Finding the pressure that gives B2AsN (P-4m2) the wanted maximum zone-centre phonon frequency without LO shift

At which pressure does the maximum zone-centre phonon frequency without LO shift of B2AsN (P-4m2) come to 867 cm⁻¹, within 1 cm⁻¹? We answer this with calculations using r2SCAN in VASP 6.6.1. Calculations were possible only at 0, 2, 4 and 8 GPa.

Our first run is at 0 GPa, and it comes out at 862 cm⁻¹. Because the starting setting was already at the edge of the range, a result that is too low leaves the search with only one direction to move in. Trying 4 GPa next gives 872 cm⁻¹. Drawing a straight line through the last two results, we expect the target at about 2.0 GPa. The nearest setting we can use is 2 GPa. It gives 867 cm⁻¹. Since the result now agrees with the target within the tolerance, no further runs are needed.

For reference, every run from this section is collected in the following table, in the order it was carried out.

```
pressure (GPa)  max. phonon at Γ, no LO shift (cm⁻¹)
0                                                862
4                                                872
2                                                867
```